# Tuning the density of MoB (Cmcm) by varying the biaxial strain in the (100) plane

Using r2SCAN in VASP, we searched for the biaxial strain in the (100) plane at which the density of MoB (Cmcm) came to 8.391 g/cm³, within 0.030 g/cm³. Calculations could be done only for the settings 0, +1.2, +2.4 and +3.6 %, and no values between or beyond these were available.

A first run was made at 0 %. It gave 8.580 g/cm³. At this point the value was too high. From physics, stretching a crystal usually lowers its density. Following this, +1.2 % was run next and gave 8.446 g/cm³. Moving in the same direction, the next run was made at +2.4 %, further on than before. It gave 8.311 g/cm³. Although the target of 8.391 g/cm³ fell between the results of +1.2 % and +2.4 %, neither of these neighbouring settings came within the tolerance, so the search found no setting. The nearest result was 8.446 g/cm³, obtained with +1.2 %. Linear interpolation placed the target at roughly +1.7 %.